The search covers 10 crystals of the NiAs type and seeks a density of 6.45 g/cm³, within 0.30 g/cm³. The density of each candidate is calculated separately with r2SCAN in GPAW. The candidates and their known mean atomic mass are listed in the table below.

```
candidate  mean atomic mass (u)
GaGe                      71.18
CdS                       72.23
LaI                      132.91
NbN                       53.46
PdTe                     117.01
PdSn                     112.56
PtSn                     156.90
TaN                       97.48
SbS                       76.91
VN                        32.47
```

For crystals of the NiAs type, earlier results indicate that the mean atomic mass and the density mostly rise together: a higher mean atomic mass tends to accompany a higher density. The choice of candidates follows this. The search starts with TaN, whose density comes out as 15.25 g/cm³. To bring the value down, the next candidate is VN, with a lower mean atomic mass of 32.47 u. Its result is 6.23 g/cm³. With this result the search for a crystal matching 6.45 g/cm³ is complete.